Selecting a crystal by formation energy among crystals that contain scandium

This search looks among 16 crystals that contain scandium for a formation energy of −0.483 eV/atom, within 0.100 eV/atom, calculating one candidate at a time with SevenNet-l3i5 in SevenNet 0.13.0. From earlier calculations, the volume per atom is known for every candidate:

```
candidate	volume per atom (Å³)
ScAl (CsCl type)	19.313
ScIn3N4 (Cm)	15.708
Sc3AlC (Pm-3m)	18.371
ScBiO3 (R32)	14.347
La2ScIn9 (P-3m1)	26.182
YScIn2N4 (P2/m)	13.114
YSc2Ga2N5 (I-4m2)	14.178
LaYScAlO6 (I-4)	11.871
BaSc2NbO6 (R32)	13.823
Sc4Se2SO3 (C2)	17.024
Sc3In2N5 (C2/m)	12.205
LiScF4 (R-3m)	11.446
ScAl3O6 (Pm)	15.020
Sc2SiSnO7 (Cm)	13.312
LuScAl2O6 (P-6m2)	12.034
ScNbFe2Mo2 (Imm2)	15.578
```

Guiding the choice here is a trend from earlier results for crystals that contain scandium, in which a larger volume per atom mostly comes with a higher formation energy. The first candidate is LuScAl2O6, with a formation energy of −2.807 eV/atom. ScAl follows, as its volume per atom of 19.313 Å³ is larger and the last result was too low. The result is −0.468 eV/atom. This is within the tolerance of the target, so this crystal is the one sought.